Which of the 10 crystals that contain tantalum reaches a density of states near the Fermi level of 0.864 states/eV per atom, within 0.030 states/eV per atom, follows from calculations with TM in VASP, run for one candidate at a time. Earlier calculations give the mean nearest-neighbour distance of each candidate, as the following table lists.

```json
[
  {"candidate": "TaRu3", "structure": "Cu3Au type", "mean nearest-neighbour distance (Å)": 2.74},
  {"candidate": "TaAu", "structure": "P4/nmm", "mean nearest-neighbour distance (Å)": 2.82},
  {"candidate": "TaMoN2", "structure": "Pmma", "mean nearest-neighbour distance (Å)": 2.18},
  {"candidate": "Ta2WMoP4", "structure": "Pmm2", "mean nearest-neighbour distance (Å)": 2.48},
  {"candidate": "TaPt3", "structure": "Cu3Au type", "mean nearest-neighbour distance (Å)": 2.80},
  {"candidate": "Ta2WMoC4", "structure": "Pmm2", "mean nearest-neighbour distance (Å)": 2.22},
  {"candidate": "Ta6Si2Ge", "structure": "P-62m", "mean nearest-neighbour distance (Å)": 2.62},
  {"candidate": "Ta2WMoN4", "structure": "Pmm2", "mean nearest-neighbour distance (Å)": 2.20},
  {"candidate": "Ta3VC4", "structure": "Pm-3m", "mean nearest-neighbour distance (Å)": 2.20},
  {"candidate": "HfTaSi", "structure": "P4/nmm", "mean nearest-neighbour distance (Å)": 2.71}
]
```

For crystals that contain tantalum, earlier results link a larger mean nearest-neighbour distance to a higher density of states near the Fermi level in most cases. The choice of the next candidate follows this trend.

Starting with TaPt3, the search obtains 1.263 states/eV per atom.

Too high. A candidate with a smaller mean nearest-neighbour distance follows, namely Ta2WMoP4 at 2.48 Å, and yields 0.381 states/eV per atom.

A straight line through the last two results puts the target at a mean nearest-neighbour distance of about 2.66 Å. Among the remaining candidates, Ta6Si2Ge comes nearest (2.62 Å) and gives 0.866 states/eV per atom.

The crystal therefore fits the target, which ends the search.